Calculations with PBEsol in the unnamed plane-wave code locate the isotropic strain that brings the band gap of TiO2 (anatase) to 2.03 eV, within 0.01 eV. The runs are restricted to 0, +1.2, +1.8, +2.4 and +3 %.

Run one, at 0 %, gives 2.11 eV. The next run uses +1.8 % and gives 2.06 eV. It lies on the only remaining side, because the first run, at an extreme setting, was too high.

A straight line through the last two runs reaches the target at about +2.88 %, and the nearest available setting, +3 %, gives 2.03 eV. This is within the tolerance of the target, and the search ends.